# The share of Al replaced by Co at which Al (fcc) reaches a chosen density

Using PET-OMat-S in UPET, we calculate the density of Al (fcc) at several values of the share of Al replaced by Co until it reaches 9.016 g/cm³, within 0.300 g/cm³. Here the available settings are 0, 25, 50, 75 and 100 %, and results exist for no others.

We begin at 50 % and obtain 6.155 g/cm³.

The result falls short of the target, and one run cannot tell us which way to go. A second run at 25 % gives 4.274 g/cm³.

This moved away from the target, so we turn round and try 100 %, on the other side, obtaining 9.005 g/cm³.

This is within the tolerance, so the search ends here after three runs.